### Which of the crystals with the zinc-blende structure has the target elastic constant C44?

Among 12 crystals with the zinc-blende structure, we want one whose elastic constant C44 comes to 47 GPa, within 3 GPa. Calculations run one candidate at a time with PBEsol in Quantum ESPRESSO.

Below is the mean nearest-neighbour distance of each candidate, as found in earlier calculations.

| candidate | mean nearest-neighbour distance (Å) |
|---|---|
| MgTe | 2.788 |
| MgS | 2.446 |
| MgO | 1.981 |
| MgSe | 2.571 |
| TaC | 2.074 |
| CuBr | 2.416 |
| CuCl | 2.289 |
| InN | 2.156 |
| NiN | 1.847 |
| HgTe | 2.820 |
| AgCl | 2.550 |
| ZnS | 2.317 |

Past results for crystals with the zinc-blende structure point the way: a larger mean nearest-neighbour distance has mostly come with a lower elastic constant C44, and the choice follows from that.

We start with MgTe, which gives an elastic constant C44 of 16 GPa. Below the target. MgS has a smaller mean nearest-neighbour distance, 2.446 Å, and gives 28 GPa. From a straight line through the last two results, the target lies at a mean nearest-neighbour distance of about 1.905 Å. The best match left is NiN, with 1.847 Å, and it gives 49 GPa. This crystal meets the requirement, which finishes the search after three runs.